Share of Zn replaced by Cd as a means of adjusting the lattice parameter c of MgZnSeS (R3m)

The question was at which share of Zn replaced by Cd the lattice parameter c of MgZnSeS (R3m) comes to 7.17 Å, within 0.01 Å. We answered it with PBE calculations in GPAW 26.7.0. Runs can be performed at 0, 33.3, 66.7 and 100 %, and at no other setting.

The starting point was 33.3 %, which gave 7.10 Å. Since one run alone gives no direction and the value was too low, a second run followed at 100 %. It yielded 7.26 Å.

A straight line through the last two runs reaches the target at about 62 %. The nearest available setting is 66.7 %, which gave 7.17 Å. This meets the tolerance. In total, the search required three runs.

The table below lists all runs described above in the order in which they were performed.

| share replaced (%) | c (Å) |
|---|---|
| 33.3 | 7.10 |
| 100 | 7.26 |
| 66.7 | 7.17 |